The target was a lattice parameter b of 8.170 Å, within 0.005 Å, for TiSi2 (Fddd), to be reached by choosing the pressure. The calculations were done with r2SCAN in VASP. The settings open to the runs were limited to 0, 1.5, 3 and 4.5 GPa.

The first calculation was done at 0 GPa and gave 8.238 Å. The value so far was too high. Since pressure usually shortens the lattice parameters, the next run used 3 GPa, which gave 8.173 Å. This met the target within the tolerance. In all, two runs were made.